Finding the pressure at which CoNiSi2 (Pmc2_1) reaches a chosen change in volume per atom

In this example we ask at which pressure the change in volume per atom of CoNiSi2 (Pmc2_1) reaches -3.19 %, within 0.20 %. We answer the question with calculations using PBE in VASP 6.6.1. In the present case, a calculation can be run at 3, 6, 9 and 12 GPa only.

To begin with, we try 3 GPa, and the result is -1.64 %. Since the first run sat at the edge of the available settings and its value was too high, the remaining settings all lie on one side. Of these, 9 GPa is tried next and gives -4.52 %.

If we draw a straight line through the last two runs, it meets the target at roughly 6.2 GPa. We therefore take the nearest available setting, 6 GPa, and obtain -3.13 %. The value agrees with the target of -3.19 % within the tolerance, which concludes the search after three runs.